# Ionisation energy as a selection criterion for films that contain indium

Among 11 films that contain indium we look for a crystal whose ionisation energy is 5.047 eV to within 0.090 eV. Each candidate is calculated separately with r2SCAN, using GPAW 26.7.0.

Earlier calculations give the following values of band gap for the candidates.

| candidate | crystal structure | film | band gap (eV) |
|---|---|---|---|
| InHO2(100) | Pmn2_1 | 6.7 Å | 2.23 |
| InP(11-20) | wurtzite | 8.4 Å | 1.84 |
| Ga3In2Sb5(100) | Imm2 | 4.4 Å | 1.25 |
| In2O3(100) | C2/m | 11.6 Å | 1.24 |
| GaIn2Sb3(010) | Imm2 | 20.3 Å | 0.47 |
| TaInO4(001) | P2/c | 10.3 Å | 3.29 |
| GaInTeS2(010) | Imm2 | 7.5 Å | 2.26 |
| AlIn2As3(100) | I-4m2 | 10.5 Å | 1.09 |
| InAs(001) | Pa-3 | 11.1 Å | 0.61 |
| In2AsP(11-20) | P3m1 | 6.3 Å | 1.42 |
| YSc2In3N6(100) | C2/m | 20.9 Å | 1.77 |

For films that contain indium, earlier results indicate that a larger band gap mostly goes with a higher ionisation energy. The search uses this relation.

The calculation for TaInO4(001), the first candidate, gives an ionisation energy of 7.027 eV.

The last value is too high. Choosing a smaller band gap leads to In2AsP(11-20), with a band gap of 1.42 eV, which gives 5.565 eV.

From a linear estimate, the target corresponds to a band gap of roughly 0.76 eV. We therefore calculate InAs(001), whose band gap of 0.61 eV is nearest to this, and obtain 5.005 eV.

Since this value is within the tolerance of the target, the crystal is the one sought, found after three runs.